**Finding the pressure that gives SrSnPb2 (P4/mmm) the lattice parameter a we want**

We want to find the pressure at which SrSnPb2 (P4/mmm) has a lattice parameter a of 4.9378 Å, give or take 0.0030 Å. To get there, we run PET-MAD-S 1.6 in UPET. We can only run it at 0, 0.5, 1 and 1.5 GPa, so those are the settings to pick from.

At 0 GPa, the result is 4.9775 Å. The value so far is too high, and we know that pressure usually shortens the lattice parameters. That points us to 1 GPa, which gives 4.9369 Å. That lands inside the tolerance around the target of 4.9378 Å, so we stop. For the record, interpolation between the runs puts exactly 4.9378 Å at about 0.978 GPa.